My target is a lattice parameter c of 10.0234 Å for NbGaO4 (I-4m2), with a tolerance of 0.0009 Å. I vary the share of Nb replaced by Ta and calculate each setting with PBEsol in the unnamed code. I can only run calculations at the following settings: 0, 25, 50, 75 and 100 %.

My first calculation was at 0 %. The result is 10.0397 Å. Since the first value, taken at one end of the available settings, was too high, the remaining candidates all lie on a single side. Next comes 50 %, and it gives 10.0266 Å. The direction was right, but the step was too short. The next run, further on at 75 %, gives 10.0236 Å. That is close enough to the target of 10.0234 Å, and the search ends here.

Below is the full list of my runs up to this point, given in the order I ran them.

| share replaced (%) | c (Å) |
|---|---|
| 0 | 10.0397 |
| 50 | 10.0266 |
| 75 | 10.0236 |